**Search among crystals of space group C2/m for a given volume per atom**

Which of the 11 crystals of space group C2/m has a volume per atom of 9.5 Å³, within 0.6 Å³, is found by calculating candidates in turn with SevenNet-l3i5+D3(BJ) in SevenNet 0.13.0. The candidates, with their known mean atomic mass:

| candidate | mean atomic mass (u) |
|---|---|
| SiGe3O8 | 31 |
| ScInN2 | 47 |
| GeP | 52 |
| SiSn3O8 | 43 |
| ZrHf3S8 | 74 |
| Li2YBiS4 | 55 |
| InCuBr4 | 83 |
| GaTe | 99 |
| Sn3Se2S4 | 71 |
| CdSiO3 | 38 |
| YAlN2 | 36 |

For crystals of space group C2/m, earlier results indicate that the volume per atom is mostly larger where the mean atomic mass is higher. The choice of candidates follows this trend.

The search begins with Li2YBiS4, which gives 20.0 Å³. The value is above the target. The next candidate, SiGe3O8, has a lower mean atomic mass of 31 u and yields 9.1 Å³. This is the crystal that was looked for. The search took two runs.